Calculations with HSE03 in VASP 6.6.1 were used to establish the biaxial strain in the (111) plane at which K2NaAlF6 (Fm-3m) attained a minimum direct gap of 9.23 eV, with a tolerance of 0.01 eV. The geometries used here were taken from earlier relaxations with PBEsol. The grid of settings comprised -2, -1, 0, +1 and +2 % only.

A first calculation was made at −2 % and gave 9.26 eV. Since the result from the extreme setting used first was too high, all remaining candidates lay on one side of it. The run with −1 % followed and yielded 9.19 eV. No available setting reproduced the target of 9.23 eV within the tolerance. It lay between the results for the neighbouring settings −2 % and −1 %. The better of these was −2 %, with 9.26 eV, and a straight line through both results crossed the target at approximately −1.6 %.